Target mean nearest-neighbour distance of TiAl3 (I4/mmm): search over biaxial strain in the (001) plane

For TiAl3 (I4/mmm), the biaxial strain in the (001) plane is to be found at which the mean nearest-neighbour distance equals 2.7573 Å to within 0.0080 Å. The question is answered by calculations with PBEsol, using GPAW. No settings other than -3, -1.5, 0, +1.5 and +3 % were considered in the calculations.

First, a run at 0 % is performed, giving 2.7016 Å. The next run used +1.5 %, which gave 2.7421 Å. This setting was chosen on the side indicated by physics, since stretching a crystal usually moves its atoms apart and the preceding value was too low. The last step did not go far enough, although in the right direction. The next run is made at +3 %, yielding 2.7827 Å. The closest result, 2.7421 Å, was obtained with +1.5 %, but it lies outside the tolerance, as does the result for the other neighbouring setting. Of the two settings, +1.5 % and +3 %, neither reaches 2.7573 Å, which lies between their results. Linear interpolation gives about +2.1 %.